# Minimum direct gap of NaH (rock salt) as a function of strain along [001] under uniaxial stress

The workflow varies the strain along [001] under uniaxial stress for NaH (rock salt). It stops when the calculated minimum direct gap is within 0.001 eV of 5.109 eV. All runs use TPSS in Quantum ESPRESSO. Structure relaxation was done in a separate step with PBEsol. Calculations are restricted to the settings -2.4, -1.2, 0, +1.2 and +2.4 %.

At 0 %, the first run gives 5.089 eV. The target is higher than this result. A second point is needed to find the direction. At -1.2 %, the value is 5.106 eV. The last step went in the right direction but not far enough. The next run goes further, to -2.4 %. It gives 5.109 eV. This meets the tolerance. The workflow ends the search.

Each run of the workflow has one row in the table below. The rows keep the order of the runs.

| strain (%) | minimum direct gap (eV) |
|---|---|
| 0 | 5.089 |
| -1.2 | 5.106 |
| -2.4 | 5.109 |